Which pressure brings the lattice parameter c of Y5Ge3 (P6_3/mcm) to 6.144 Å? We accept results within 0.010 Å. Each run is done with Quantum ESPRESSO 7.5 at the PBEsol level. Runs can be done at 0, 1.5, 3 and 6 GPa and nowhere else. Any answer has to come from one of these settings.

Run 1 is at 0 GPa and gives 6.332 Å.

The last result is too high. The relevant physics is that pressure usually shortens the lattice parameters. 1.5 GPa lies on the side this suggests. Its result is 6.276 Å.

A straight line through the last two points hits the target near 5.0 GPa. Running at 6 GPa, the closest setting, gives 6.137 Å.

That is close enough to 6.144 Å. We stop after three runs.